Searching films with (10-10) faces for a given electron affinity

The task: find, among 8 films with (10-10) faces, a crystal whose electron affinity is 3.433 eV within 0.100 eV. We run r2SCAN+rVV10 in VASP, one candidate at a time. The atoms sit where a prior PBEsol relaxation put them.

We already have the band gap for all candidates from earlier calculations. Here they are.

```
candidate      crystal structure              film  band gap (eV)
InN(10-10)              wurtzite            12.3 Å           0.34
AlN(10-10)              wurtzite            13.5 Å           3.17
LiBr(10-10)             wurtzite            14.3 Å           5.62
MgO(10-10)              wurtzite            14.3 Å           3.44
SnC(10-10)              wurtzite  15.4 Å, H-capped           1.75
SiC(10-10)             NiAs type             5.0 Å           0.25
GaN(10-10)              wurtzite            11.0 Å           1.91
ScGaO3(10-10)           P6_3/mmc             8.6 Å           1.87
```

We can use what is known for films with (10-10) faces. In earlier results, those with a larger band gap mostly had a smaller electron affinity, so that is how we pick.

Starting with SiC(10-10), we get 5.741 eV.

Too high, which points to a larger band gap. MgO(10-10), at 3.44 eV, gives 2.255 eV.

Drawing a line through the last two points, the target sits near a band gap of 2.36 eV. GaN(10-10) comes closest with 1.91 eV and gives 3.982 eV.

Above the target, so a larger band gap is next: AlN(10-10) with 3.17 eV. Result: 2.728 eV.

Look at the interval first. The rule and the results put the wanted band gap between 1.91 eV and 3.17 eV. Then look at what is still untried: none of it lands in that interval. That leaves GaN(10-10) as the closest result, at 3.982 eV, after four runs.